### Finding the share of Ca replaced by Sr that gives Ca3AsBr3 (Pm-3m) a chosen formation energy

The aim here is a formation energy of −2.173 eV/atom for Ca3AsBr3 (Pm-3m), to within 0.004 eV/atom, by adjusting the share of Ca replaced by Sr. Each trial is a calculation with LAK in VASP 6.6.1. Only the following settings can be computed: 0, 33.3, 66.7 and 100 %.

A first calculation at 66.7 % yields −2.128 eV/atom. Since the result lies above the target and one run says nothing about the trend, a second run follows at 33.3 %. The result is −2.101 eV/atom. Since the last change made things worse, the next run goes the other way, to 100 %. The result is −2.172 eV/atom. With this, the target of −2.173 eV/atom is met within the tolerance, and no further runs are needed.

A summary of all these runs, in the order in which they were made, is given in the table.

```
share replaced (%),formation energy (eV/atom)
66.7,-2.128
33.3,-2.101
100,-2.172
```